One at a time, 9 crystals that contain bismuth are calculated with optB86b-vdW in VASP until one gives a band gap of 0.55 eV within 0.05 eV. The structures used here come from relaxations with rVV10. Below, the candidates are listed with their known mean atomic mass.

```
candidate   structure  mean atomic mass (u)
GeBiSb3Te7       P3m1                 128.3
Ca2NbBiO6        Pmm2                  47.8
GeBiSbS4          R3m                  75.9
BiTeS2             C2                 100.2
Ba2NbBiO6        Pmm2                  67.3
GeBi3SbS7        P3m1                  87.1
GeBiSb3S7        P3m1                  72.6
NbSn2BiO6        Pmm2                  63.5
Sr2NbBiO6        Pmm2                  57.3
```

Among crystals that contain bismuth, a higher mean atomic mass has mostly gone with a smaller band gap in earlier results. The choice of candidates follows this trend. We begin with BiTeS2, obtaining 0.37 eV. Since the value is too low, GeBi3SbS7 is tried next, having a lower mean atomic mass of 87.1 u. It yields 0.57 eV. The result matches the target of 0.55 eV, so this crystal is the one sought.